Finding the biaxial strain in the (0001) plane that gives Al2GaN3 (P3m1) a target elastic constant C44

This workflow looks for the biaxial strain in the (0001) plane that brings the elastic constant C44 of Al2GaN3 (P3m1) to 88.93 GPa, with a tolerance of 0.40 GPa. The calculations use PBEsol in Quantum ESPRESSO. Only the settings -3, -2, -1 and 0 % can be computed.

Starting at 0 %, the calculation returns 97.48 GPa. With the first run at the edge of the available settings already too high, the search can only continue in one direction. It proceeds to −2 %, where the result is 92.31 GPa.

A linear estimate from the last two results places the target near −3.3 %. The next run is therefore at −3 %, the closest setting available, and it gives 88.84 GPa. That is close enough to the target of 88.93 GPa, and the search stops after three runs.